# Search over biaxial strain in the (0001) plane for a target volume per atom of Cu2Ir (CdI2 type)

Runs with PBE in VASP were carried out on Cu2Ir (CdI2 type) to find the biaxial strain in the (0001) plane that gives a volume per atom of 12.33 Å³, within 0.04 Å³. The runs are limited to -4.5, -3, -1.5 and 0 %, and no other settings can be calculated.

A first run was made at 0 %, giving 13.07 Å³.

Because stretching a crystal usually gives it more volume, a value that is too high indicates on which side the next setting should lie. The run is therefore made with -1.5 %. It gives 12.82 Å³.

A linear estimate from the last two runs places the target near -4.4 %. The closest available setting is -4.5 %, where 12.34 Å³ was obtained.

The value is accepted, since it falls within the tolerance of the target. The search ends after three runs.

The table below lists every run described above, in chronological order.

```
strain (%)	volume per atom (Å³)
0	13.07
-1.5	12.82
-4.5	12.34
```